# Finding the strain along [0001] under uniaxial stress that gives ScAlIn2O6 (R3) a desired density

At which strain along [0001] under uniaxial stress does the density of ScAlIn2O6 (R3) come to 5.61 g/cm³, within a tolerance of 0.01 g/cm³? To answer this, a series of PBE calculations was run in SIESTA. Calculations are available only at -1, 0, +1 and +2 %, so the answer can be given only in terms of these settings.

The search begins at 0 %, where the calculation yields 5.65 g/cm³.

The value obtained so far is too high, and since stretching a crystal usually lowers its density, the next run was placed at +1 %, which gave 5.61 g/cm³. Since this agrees with the target of 5.61 g/cm³ within the tolerance, no further runs are needed.